The task is to pick, from 12 crystals that contain indium, one with a band gap of 3.564 eV, allowing 0.200 eV either way. The band gap of each candidate is calculated with HSE06@PBE in GPAW 26.7.0, one at a time. Before these calculations, the structures had been relaxed with another method, PBEsol.

The mean atomic mass is already known for every candidate and is listed in the table below.

| candidate | structure | mean atomic mass (u) |
|---|---|---|
| InF3 | ReO3 type | 43 |
| GaInP2 | P-4m2 | 62 |
| AlGa2InP4 | Amm2 | 51 |
| YGa2InO6 | R32 | 44 |
| Ga5InAs4P2 | R3 | 69 |
| Ga3InN4 | Cm | 48 |
| MgInSe2I | P2/m | 85 |
| YHf2InO7 | C2 | 61 |
| LiInS2 | R3m | 46 |
| InTlS2 | P6_3/mmc | 96 |
| Ga2InBN4 | Cm | 40 |
| LiInAsCl | R3m | 58 |

Earlier results for crystals that contain indium show that those with a higher mean atomic mass mostly have a smaller band gap. We used this to guide our choice of candidates. The first candidate is GaInP2, and its band gap comes out as 1.752 eV. That lies below the target, so we move to InF3, which has a lower mean atomic mass of 43 u. The calculation gives 6.053 eV. A linear estimate from the last two results points to a mean atomic mass of roughly 54 u. Among the crystals not yet calculated, AlGa2InP4 is nearest at 51 u, and we obtain 1.879 eV. From a linear estimate based on the last two results, a mean atomic mass of about 48 u should reach the target. The best match left is Ga3InN4, at 48 u, which gives 2.171 eV. That is too low. The next candidate should have a lower mean atomic mass, so we choose YGa2InO6, with 44 u, and obtain 3.539 eV. With this result the crystal meets the requirement, and the search stops.